This search looks for the biaxial strain in the (001) plane that brings the minimum direct gap of Zr2HfTiO8 (P2/m) to 2.86 eV, to within 0.01 eV, using r2SCAN in the unnamed code. Because runs can only be performed at -1, 0, +1 and +2 %, the question comes down to choosing among these settings.

Starting at 0 %, the calculation returns 2.82 eV. Since the value is too low and the direction is not yet known, a second run is made at +1 %. It yields 2.78 eV.

A straight line through the last two runs reaches the target at about −1.0 %. The nearest available setting is −1 %, which gives 2.86 eV. The result sits close enough to the target to count as a hit, and the search finishes after three runs.